We want to find, among 10 crystals of space group P3m1 that contain silicon, one whose Drude plasma energy is 3.845 eV to within 0.050 eV. Each candidate is calculated in turn with PBEsol in Quantum ESPRESSO.

We start from the volume per atom of each candidate, which earlier calculations provide, as shown in the following table.

```
candidate	volume per atom (Å³)
ZrNbSi	18.8
NbMoSi	16.1
WMoSiC	12.3
NbMoSiC	12.9
TiMoSi	15.5
HfMoSi	17.3
TaNbSi	17.2
VMoSiC	11.7
TiWSi	15.6
RuMoSiC	11.8
```

For crystals of space group P3m1 that contain silicon, earlier results suggest that the volume per atom and the Drude plasma energy mostly rise together, so those with a larger volume per atom tend to have a higher Drude plasma energy. This guides the choice. For TaNbSi, the first candidate, the calculation yields 5.015 eV. Because the result is too high, we choose NbMoSiC next, whose volume per atom of 12.9 Å³ is smaller. Its value is 3.665 eV. Below target. A candidate with a larger volume per atom is taken: TiMoSi, volume per atom = 15.5 Å³, giving 3.815 eV. This crystal therefore fulfils the search, which ends after three runs.